## Among crystals of space group Fmmm, one crystal with the wanted volume per atom

The task is to find, among 12 crystals of space group Fmmm, one whose volume per atom equals 11.60 Å³ to within 0.20 Å³. Candidates are calculated one after another with PBE+U, using VASP 6.6.1.

For each candidate, the mean atomic mass is available in advance, as shown here.

| candidate | mean atomic mass (u) |
|---|---|
| Ba2LiFe3O6 | 45 |
| Gd2Rh4IrB4 | 87 |
| Ba2MnFeO5 | 52 |
| Gd2Ni17Si9 | 56 |
| Sr2CaMn3O6 | 40 |
| KV3AgO7 | 34 |
| Ba4In2Fe2O9 | 61 |
| V2Cr4O13 | 27 |
| Eu4MgTl | 139 |
| Sr4Gd2Pt6O13 | 82 |
| Ba4In2Ni2O9 | 61 |
| Sr4In2Co2O9 | 50 |

Among crystals of space group Fmmm, previous calculations indicate that a higher mean atomic mass usually goes with a larger volume per atom. This trend informs which candidate to examine next.

The first candidate is Ba4In2Fe2O9, whose volume per atom comes out as 17.50 Å³. With the value above the target, KV3AgO7 is chosen for its lower mean atomic mass of 34 u. Its result is 12.46 Å³. A linear estimate from the last two results gives a mean atomic mass of about 29 u. V2Cr4O13 is nearest among those left. Its mean atomic mass is 27 u, and it gives 11.65 Å³. With this value close to 11.60 Å³, the search has found its crystal after three runs.